We search 11 crystals that contain molybdenum for a density of 10.195 g/cm³ within 0.300 g/cm³, running r2SCAN in the unnamed plane-wave code on one candidate after another.

The table below lists the known mean atomic mass of each candidate.

```
candidate,mean atomic mass (u)
WMoC (R3m),97.27
TiCu2Mo (P-6m2),67.73
Ti2MoCN2 (I4mm),38.62
PtMo3 (Pm-3n),120.73
Ti3MoCN (Imm2),44.26
Nb3Co7Mo3 (R3m),75.32
TaCu5RhMo (Cm),87.19
Mo6Si2Ge (P-62m),78.28
W5Mo3 (P4/mmm),150.88
WMo8 (I4/mmm),105.72
RuMoGe (P-6m2),89.88
```

Earlier results show a trend within crystals that contain molybdenum. A higher mean atomic mass mostly comes with a higher density, which points to the next candidate. We start with Ti3MoCN, which gives 5.752 g/cm³. To raise the value, we pick a crystal with a higher mean atomic mass, RuMoGe at 89.88 u. It gives 10.303 g/cm³. That result matches the target within the tolerance, and this crystal is the one the search looks for.